Our aim was to locate the biaxial strain in the plane normal to [001] at which CsPbBr3 (cubic perovskite) has a band gap of 1.24 eV, allowing a deviation of 0.01 eV, and we did this through a series of LDA calculations in the unnamed plane-wave code. The calculations could only be carried out at 0, +0.6, +1.2, +1.8, +2.4 and +3 %, so the answer has to be read from these settings.

Our starting point was 0 %, where the calculation gave 1.17 eV. After the first run, made at an extreme of the range, came out too low, the direction of the search was fixed, and the following run at +1.8 % produced 1.24 eV. This lies within the tolerance, so the search ended here after two runs.